The task is to find the biaxial strain in the (001) plane at which the density of Ge2Sb2Te5 (Cm) reaches 6.17 g/cm³, within 0.01 g/cm³. We answer this with PBEsol calculations in GPAW 26.7.0. Calculations are limited to this set: 0, +1, +2 and +3 %.

Starting at 0 %, we obtain 6.36 g/cm³. The result so far is too high. Since stretching a crystal usually lowers its density, the next run uses +2 %, which gives 6.17 g/cm³. This is within the tolerance of the target, so the search stops here.